This search asks at which strain along [0001] under uniaxial stress the transverse strain of CuSe (P6_3/mmc) reaches 0.31 %, within 0.03 %. PET-OMAD-S calculations in UPET 0.3.1 answer it. For this question, the data set offers runs at -2, -1, +1 and +2 % and nowhere else.

A first run at −1 % returns 0.14 %.

Because the value is too low and a crystal that is stretched in one direction usually shrinks across it, the search chooses −2 % next. That run returns 0.30 %. This lies within the tolerance, so the search stops.